# Tuning the mean nearest-neighbour distance of MoSi2 (I4/mmm) by shear strain between [110] and [001]

This section determines, by PET-OMat-S calculations in UPET 0.3.1, the shear strain between [110] and [001] for which the mean nearest-neighbour distance of MoSi2 (I4/mmm) is 2.582 Å, within 0.002 Å. The admissible settings for a run are limited to 0, +1.8, +3.6 and +5.4 %.

At 0 %, the first run yields 2.602 Å.

At the limit of the range the value obtained was higher than required. The search therefore moves inward to +3.6 %, for which the calculation gives 2.581 Å. This result lies within the tolerance, and the search ended.